Calculations with rigid-ion Morse in LAMMPS are carried out at several settings of biaxial strain in the (10-10) plane in order to determine where the density of Mg2TiSnO6 (R3) reaches 4.733 g/cm³, within 0.010 g/cm³. Calculations are available only at the following settings: -3.6, -2.4, -1.2 and 0 %.

The first run, at 0 %, gives 4.697 g/cm³. The present value is too low. As stretching a crystal usually lowers its density, the appropriate next setting is -1.2 %. The calculation at this setting gives 4.771 g/cm³. Since -1.2 % and 0 % are neighbours and their results fall on either side of 4.733 g/cm³ without meeting the tolerance, no further setting remains to be tried. Of the two, 0 % comes closest, with 4.697 g/cm³. Interpolating linearly gives an estimate of about -0.6 %.